Among 13 crystals of space group R-3, a crystal with an effective electron mass of 0.805 mₑ, within 0.020 mₑ, was sought. Candidates were calculated one after another using mBJ in VASP. Structural relaxation had been done earlier with PBEsol, and those structures were used as input.

Values of minimum direct gap for each candidate, taken from earlier calculations, were as follows.

```
candidate  minimum direct gap (eV)
ScInBi2O6                    3.864
Al3InO6                      5.585
Na2NbBiO6                    2.140
TaNbAg2O6                    1.688
Na2WSnO6                     3.917
MgSiS3                       2.779
SiSn3O8                      2.686
LiBiO3                       2.538
Li2TaNbO6                    3.982
ScGaBi2O6                    3.685
Li8HfO6                      7.410
ZnCdC2O6                     6.411
SiGe3O8                      3.227
```

In earlier results for crystals of space group R-3, a larger effective electron mass was mostly found where the minimum direct gap was larger. This trend guided the search.

The search began with SiSn3O8, whose effective electron mass came out as 0.250 mₑ. Being too low, the value called for a crystal with a larger minimum direct gap. Li2TaNbO6, at 3.982 eV, was chosen and gave 0.796 mₑ. This crystal was within the tolerance of the target, and the search ended after two runs.